Among 14 crystals of three elements, a crystal with an elastic constant C33 of 380.20 GPa, within 8.00 GPa, is sought. Calculations with PBEsol in VASP 6.6.1 are carried out for one candidate after another. Earlier calculations provide the mean nearest-neighbour distance of every candidate. The values are shown below.

```json
[
  {"candidate": "HfGeO3 (R3m)", "mean nearest-neighbour distance (Å)": 1.9950},
  {"candidate": "AlAgS2 (I-42d)", "mean nearest-neighbour distance (Å)": 2.3239},
  {"candidate": "GaCuTe2 (I-42d)", "mean nearest-neighbour distance (Å)": 2.5678},
  {"candidate": "Hf2GaC (R-3m)", "mean nearest-neighbour distance (Å)": 2.4131},
  {"candidate": "LaCuO2 (P6_3/mmc)", "mean nearest-neighbour distance (Å)": 1.9520},
  {"candidate": "CdPb3Te4 (R-3m)", "mean nearest-neighbour distance (Å)": 3.1420},
  {"candidate": "Ti2Si3C5 (R3m)", "mean nearest-neighbour distance (Å)": 1.9238},
  {"candidate": "Cd4Se3S (P-4m2)", "mean nearest-neighbour distance (Å)": 2.5988},
  {"candidate": "In4AsP3 (R3m)", "mean nearest-neighbour distance (Å)": 2.5554},
  {"candidate": "SrCa2N2 (P-3m1)", "mean nearest-neighbour distance (Å)": 2.4646},
  {"candidate": "Cs5Sr2Sb3 (I4/mmm)", "mean nearest-neighbour distance (Å)": 3.6776},
  {"candidate": "Sc3C2Cl (P-3m1)", "mean nearest-neighbour distance (Å)": 2.3321},
  {"candidate": "Hg3TeS2 (P3m1)", "mean nearest-neighbour distance (Å)": 2.5864},
  {"candidate": "Sn4PbS5 (I4/mmm)", "mean nearest-neighbour distance (Å)": 2.8412}
]
```

A trend known from earlier results for crystals of three elements was used: a larger mean nearest-neighbour distance mostly goes with a lower elastic constant C33.

The calculation for the first candidate, HfGeO3, yields 129.75 GPa.

The last value lies below the target. Moving to a smaller mean nearest-neighbour distance, Ti2Si3C5 (1.9238 Å) is calculated, and 377.46 GPa is obtained.

The target of 380.20 GPa is met by Ti2Si3C5, with 377.46 GPa.